Searching crystals that contain vanadium for a chosen longitudinal speed of sound

Among 10 crystals that contain vanadium, one was sought with a longitudinal speed of sound of 6.702 km/s, within 0.070 km/s. The PBEsol calculations, run in the unnamed code, took one candidate at a time.

Previous calculations supplied the starting point, namely the mean nearest-neighbour distance of each candidate, listed here.

| candidate | structure | mean nearest-neighbour distance (Å) |
|---|---|---|
| TaNbV2O10 | Pm | 1.77 |
| TaNb2VC4 | I-4m2 | 2.17 |
| V2FeW | Heusler | 2.55 |
| Ti2VPt | Heusler | 2.67 |
| V5Ir | Cmmm | 2.53 |
| VW2N3 | P-6m2 | 2.13 |
| TaNbVC3 | I4mm | 2.12 |
| NbV5Ni2 | P-4m2 | 2.39 |
| VCrNi8 | P4/m | 2.45 |
| Hf3VN4 | Pm-3m | 2.22 |

This rule held for crystals that contain vanadium in earlier results: those with a larger mean nearest-neighbour distance mostly had a lower longitudinal speed of sound. It shaped the order of the search. The search began with V5Ir, which gave 6.143 km/s. Too low, and the search moved to a smaller mean nearest-neighbour distance, choosing NbV5Ni2 (2.39 Å), which gave 6.741 km/s. That was close enough to 6.702 km/s, so this crystal was the one the search had been looking for. It took two runs.